To find an elastic constant C13 of 63 GPa within 5 GPa among 11 crystals of space group P-3m1, the candidates are calculated one by one with MACE-MPA-0+D3(BJ) in MACE 0.3.16.

For each candidate, the mean nearest-neighbour distance is known from earlier calculations and is given below.

| candidate | mean nearest-neighbour distance (Å) |
|---|---|
| Sc2GaInSe6 | 2.64 |
| Rb2LiFeF6 | 2.19 |
| LaScAl2O6 | 1.93 |
| Zr3Hf4TiS16 | 2.51 |
| LaAl2BiO6 | 1.97 |
| Mg2In2Te2S3 | 2.57 |
| HfZnAl2O6 | 1.90 |
| GaInCu2O4 | 1.92 |
| MoSeS | 2.45 |
| GaInTeSe | 2.63 |
| PtSnS4 | 2.48 |

Within crystals of space group P-3m1, earlier results link a larger mean nearest-neighbour distance to a smaller value of elastic constant C13 in most cases. The candidates are chosen accordingly.

The search starts with Zr3Hf4TiS16, whose elastic constant C13 comes out as 13 GPa. Too low a value calls for a smaller mean nearest-neighbour distance, so Rb2LiFeF6 (2.19 Å) follows. It gives 4 GPa. The calculation for Rb2LiFeF6 did not bring the result closer to the target, which shows that factors other than the mean nearest-neighbour distance play a part. The search goes on. Because the result is too low, HfZnAl2O6 is calculated next. Its mean nearest-neighbour distance of 1.90 Å is smaller, and it yields 63 GPa. This crystal matches the target 63 GPa, so the search stops here after three runs.